The aim was to identify, among 12 crystals that contain scandium, a crystal whose volume per atom is 11.46 Å³ to within 0.60 Å³, with each candidate calculated in turn by PBEsol in Quantum ESPRESSO 7.5. The following table lists the mean atomic mass, already known, for each of the candidates.

```
candidate             mean atomic mass (u)
La2ScTl9 (P-3m1)                       180
ScCu2Si2 (I4/mmm)                       46
Sc2AlRu (P4/mmm)                        54
ScAg (CsCl type)                        76
Sc2Ga2InN5 (R3m)                        41
Ba2ScTiO6 (Fm-3m)                       46
YScGa2N4 (I-4)                          41
Sc6GaN7 (R-3m)                          31
Sc2TiAgN4 (P-6m2)                       38
Sc2GeSnSb2Te8 (C222)                   110
BaScIr6Si4 (P6/mmm)                    121
Ca2ScRuO6 (C2/m)                        32
```

The choice among the candidates is guided by earlier results for crystals that contain scandium, in which a higher mean atomic mass mostly came with a larger volume per atom. For the first candidate, La2ScTl9, the calculation gives 26.45 Å³. Being too high, this led us to a candidate with a lower mean atomic mass, namely ScAg (76 u), for which the calculation gives 19.32 Å³. With the result above the target, we turned to Sc6GaN7, whose mean atomic mass of 31 u is lower, and found 10.88 Å³. This crystal is therefore the one that was looked for, and the search ends after three runs.